**Finding the share of O replaced by Br that gives TaWO4 (Cmmm) a set lattice parameter a**

Unnamed-code calculations with r2SCAN guide the search. The target is a lattice parameter a of 7.12 Å for TaWO4 (Cmmm), within 0.04 Å. We vary the share of O replaced by Br. Our data set gives results at 0, 3.12, 6.25 and 12.5 % only.

We start at 0 %. The result is 7.01 Å. With the first run placed at the extreme end of the range and its result too low, the search could only move in one direction. 3.12 % was therefore tried next, giving 7.14 Å. This meets the target of 7.12 Å. The search ends. Interpolation between the runs puts exactly 7.12 Å at about 2.64 %.